### The density of crystals of space group P3m1 and the choice of a candidate

One at a time, candidates from 14 crystals of space group P3m1 are calculated with PBEsol in VASP until one shows a density of 11.467 g/cm³, within 0.300 g/cm³. The following table gives the known mean atomic mass of every candidate.

| candidate | mean atomic mass (u) |
|---|---|
| Y3ScO6 | 40.8 |
| Cd5HgSe4S2 | 95.2 |
| Ti2Nb3CrN6 | 42.5 |
| Co3Ru2Mo | 79.1 |
| ScAlAs2 | 55.4 |
| TiNb2Co8W | 74.1 |
| MgZn2BeTe4 | 84.3 |
| InAg2Sn | 112.3 |
| IrTeO | 111.9 |
| RuRe | 143.6 |
| In3AgAu2 | 141.0 |
| Si2Ge5C | 53.9 |
| TaNbCo8Mo2 | 78.1 |
| TiAl3Cu | 38.5 |

Earlier results for crystals of space group P3m1 show that those with a higher mean atomic mass mostly have a higher density. This relation guides the choice among the candidates.

First, TaNbCo8Mo2 is calculated. Its density comes out as 10.929 g/cm³.

The result is too low. The next candidate therefore has a higher mean atomic mass: MgZn2BeTe4, at 84.3 u, which gives 5.047 g/cm³.

The rule of thumb fails for MgZn2BeTe4, whose result lies further from the target. Other things besides the mean atomic mass matter, and the search continues. To raise the value, a crystal with a higher mean atomic mass is needed. RuRe, with 143.6 u, gives 17.112 g/cm³.

By a linear estimate, a mean atomic mass of about 115.9 u should meet the target. Among the remaining crystals, InAg2Sn lies nearest with 112.3 u. Its result is 8.880 g/cm³.

This is too low, so a crystal with a higher mean atomic mass comes next: In3AgAu2, with a mean atomic mass of 141.0 u. It gives 11.318 g/cm³.

The value matches 11.467 g/cm³ within the tolerance, so this is the crystal sought.